A crystal with a volume per atom of 28.6 Å³, within a tolerance of 0.7 Å³, is sought among 9 crystals that contain antimony. Calculations are performed one crystal at a time, with PBE in the unnamed code. For guidance, the mean atomic mass of every candidate, known in advance, is tabulated below.

| candidate | structure | mean atomic mass (u) |
|---|---|---|
| NiSbH | P6_3/mmc | 60.5 |
| Sc2SbAs | P6/mmm | 71.6 |
| KCaHfSbO6 | Imm2 | 47.5 |
| Be2SbP3 | P4/mmm | 38.8 |
| SbC2 | P6_3/mmc | 48.6 |
| GaSb5 | P6/mmm | 113.1 |
| EuCd2Sb2 | P-3m1 | 124.1 |
| InSb2As3 | P6/mmm | 97.2 |
| YSb5Se2 | P-62m | 107.0 |

For crystals that contain antimony, earlier results indicate that the volume per atom is mostly larger where the mean atomic mass is higher. The candidates are chosen on this basis.

NiSbH was calculated first and yielded 12.7 Å³.

As the last result is too low, EuCd2Sb2, with a higher mean atomic mass (124.1 u), was calculated next and gave 30.4 Å³.

A linear estimate from the last two points places the target near a mean atomic mass of 117.6 u. The closest remaining candidate is GaSb5, at 113.1 u, which yielded 30.8 Å³.

Against the expected trend, GaSb5 moved the value further from the target. Factors other than the mean atomic mass therefore play a part, and the search goes on. As the last result is too high, InSb2As3, with a lower mean atomic mass (97.2 u), was calculated next and gave 29.0 Å³.

This crystal reproduces 28.6 Å³ within the tolerance and is therefore the one that was looked for.